The search covers 12 crystals of space group Pm-3m, looking for an electronic permittivity of 4.6 within 0.1. I calculated the electronic permittivity for one candidate at a time, with PBEsol in Quantum ESPRESSO. Earlier calculations give the band gap for every candidate, listed here:

\begin{tabular}{lr}
\hline
candidate & band gap (eV) \\
\hline
Cs3NaF4 & 4.426 \\
Rb3NaBr4 & 3.812 \\
K4HF3 & 4.108 \\
Na4H3I & 2.849 \\
CsK3Br4 & 4.018 \\
BaCd3F8 & 3.239 \\
Ba4Te3Se & 1.492 \\
RbAg3Cl4 & 0.952 \\
CsK3Cl4 & 4.587 \\
Rb4Br3Cl & 4.356 \\
CsK3F4 & 5.056 \\
Rb3AgCl4 & 1.810 \\
\hline
\end{tabular}

The choice is guided by earlier results for crystals of space group Pm-3m: in those, a larger band gap mostly came with a lower electronic permittivity.

1. The first candidate is CsK3Cl4, and its electronic permittivity comes out at 2.4.
2. Since the value falls short, the next candidate is Rb3AgCl4, whose band gap of 1.810 eV is smaller. The result is 3.0.
3. The value is too low. Going to a smaller band gap leads to RbAg3Cl4 at 0.952 eV, which gives 4.6.

This crystal is the answer, since its result is within the tolerance of the target.